The search covers 9 crystals that contain lead. Formation energy is calculated successively with SevenNet-l3i5 in SevenNet until a value within 0.08 eV/atom of -0.40 eV/atom is found. Values of the volume per atom, known from earlier calculations, are:

```
candidate	structure	volume per atom (Å³)
SiPb6O8	P6_3mc	20.86
Ca2ZrPbO6	P4/mmm	14.83
ZrSn2PbO6	P4/mmm	15.21
HfNbPb2O6	P4/mmm	14.17
GdAgPb	P6_3/mmc	25.66
Si6SnPb	P-42m	25.08
SrTi2PbO6	Pmm2	13.98
Ni3Pb2S2	R-3m	18.25
BaPbSO5	Cm	17.82
```

For crystals that contain lead, earlier results indicate that the formation energy is mostly higher where the volume per atom is larger. Candidates are selected accordingly.

For SrTi2PbO6, the first candidate, the calculation gives -2.73 eV/atom. Too low. Next candidate with a larger volume per atom: GdAgPb (25.66 Å³), result -0.41 eV/atom. This crystal is the one that was looked for.